For 10 crystals that contain lead, the volume per atom is computed candidate by candidate with r2SCAN in VASP 6.6.1 until one reaches 14.3 Å³ within 0.7 Å³. The mean atomic mass of each candidate is known beforehand and listed below.

| candidate | structure | mean atomic mass (u) |
|---|---|---|
| ZnPb3SeS3 | Pm | 107.77 |
| Si2GePbO8 | C2 | 38.67 |
| Pb8Se5S3 | Pm | 134.29 |
| Y5Pb3 | P6_3/mcm | 133.27 |
| BaCaWPbO6 | I-4 | 66.44 |
| Ba2Ti3PbO9 | P-3m1 | 51.30 |
| Cd3Pb | Cu3Au type | 136.11 |
| MgHg2PbTe4 | R3m | 142.89 |
| Mo3PbO8 | Immm | 51.92 |
| MgSn2Pb3Se6 | P3m1 | 113.10 |

The selection is guided by earlier results for crystals that contain lead: in these, mean atomic mass and volume per atom mostly increase together. The first candidate, Ba2Ti3PbO9, gives a volume per atom of 12.6 Å³. The result is too low. Next is a crystal with a higher mean atomic mass: Mo3PbO8, with 51.92 u. It gives 12.6 Å³. The last value lies below the target. Moving to a higher mean atomic mass, BaCaWPbO6 (66.44 u) is calculated, and 14.5 Å³ is obtained. As this result lies within tolerance of the target value, this crystal is the one sought.